# Finding the biaxial strain in the (0001) plane that gives AlN (wurtzite) a wanted maximum zone-centre phonon frequency without LO shift

Calculations with r2SCAN in the unnamed plane-wave code are used to determine the biaxial strain in the (0001) plane at which the maximum zone-centre phonon frequency without LO shift of AlN (wurtzite) comes to 734.6 cm⁻¹, within a tolerance of 0.9 cm⁻¹. In answering it, we can draw only on calculations at -0.75, 0, +0.75 and +1.5 %, the settings at which runs are possible.

We begin at 0 %, where the calculation yields 740.4 cm⁻¹. This is too high, and a single run does not tell us which way to move, so a second run is made at +0.75 %. It gives 734.6 cm⁻¹. That is within the tolerance around the target of 734.6 cm⁻¹, which brings the search to an end.